**The substitution energy of arsenic-doped crystals that contain sulfur: locating a crystal with a wanted value**

Here it is shown how one of 15 arsenic-doped crystals that contain sulfur can be found with a substitution energy within 0.080 eV of 2.328 eV. Each calculation is made with r2SCAN+D3(BJ) in VASP and covers a single candidate.

The table below gives the distance to the site's neighbours for each candidate, as obtained in earlier calculations.

```
candidate    crystal structure                      defect  mean distance to neighbours (Å)
Pt3Te2Se2S2               P3m1  As-doped, cell of 36 atoms                            2.521
Hf2TeSe2S                 P3m1  As-doped, cell of 24 atoms                            2.631
Pd3P2S8                  P-3m1  As-doped, cell of 26 atoms                            2.201
ZrHf2Se4S2                  Cm  As-doped, cell of 27 atoms                            2.653
TaMo3S8                  P-6m2  As-doped, cell of 36 atoms                            2.606
ZrHf2S6                  P-3m1  As-doped, cell of 36 atoms                            2.694
PtSnS4                   P-3m1  As-doped, cell of 24 atoms                            2.455
HfSeS                    P-6m2  As-doped, cell of 24 atoms                            2.580
Ta2Se3S                   P3m1  As-doped, cell of 24 atoms                            2.582
Ga3InS4                   P3m1  As-doped, cell of 32 atoms                            2.383
W2Mo2Te3S5                P3m1  As-doped, cell of 36 atoms                            2.558
TaMoS4                    Pmmn  As-doped, cell of 24 atoms                            2.579
WMoSe2S2                  P3m1  As-doped, cell of 24 atoms                            2.527
SnS2                 CdI2 type  As-doped, cell of 27 atoms                            2.663
W4SeS7                    P3m1  As-doped, cell of 36 atoms                            2.532
```

In earlier results for arsenic-doped crystals that contain sulfur, crystals with a larger distance to the site's neighbours mostly showed a higher substitution energy. Candidates are therefore picked with this trend in mind. First, As-doped Ta2Se3S is calculated, and a value of 1.723 eV is found. The value is too low. The next candidate is therefore As-doped SnS2, whose distance to the site's neighbours of 2.663 Å is larger, and 2.300 eV is found for it. The target, 2.328 eV, is met within the tolerance, so the search ends with this crystal after two runs.